# Young's modulus of NaF (rock salt) as a function of share of F replaced by H

At what share of F replaced by H does the Young's modulus of NaF (rock salt) reach 77 GPa, within 2 GPa? Calculations with PET-MAD-S 1.6 in UPET 0.3.1 are used to answer this. The available settings are limited to 0, 25, 50, 75 and 100 %.

At 0 %, the first run yields 84 GPa.

The value from the first run, at the end of the range, is too high. The search therefore continues on the one remaining side with 50 %, which yields 67 GPa.

A straight line through the two latest runs meets the target at roughly 21 %. The next run is therefore at 25 %, the nearest available setting, giving 76 GPa.

This meets the target of 77 GPa within the tolerance, and no further runs are needed.

The complete sequence of runs described above is given in the following table.

```
share replaced (%)  Young's modulus (GPa)
0                                      84
50                                     67
25                                     76
```